At which biaxial strain in the (001) plane the strain normal to the plane of SrTi2PbO6 (P4/mmm) reaches -1.39 %, within 0.10 %, is determined below by a series of r2SCAN calculations in the unnamed plane-wave code. The available runs are restricted to the settings -2, -1, +1 and +2 %.

The initial run is made at -2 % and gives 1.53 %.

The last value was too high. Because a crystal that is stretched in a plane usually gets thinner across it, the search continued at -1 %, where the value is 0.74 %.

From the last two runs, a linear estimate puts the target at approximately +1.7 %. The next run is therefore at +2 %, the nearest setting available, and gives -1.33 %.

The value is within the tolerance of the target, so the search stops here, after three runs in total.

A record of all runs, in the sequence performed, is given in the table below.

| strain (%) | normal strain (%) |
|---|---|
| -2 | 1.53 |
| -1 | 0.74 |
| 2 | -1.33 |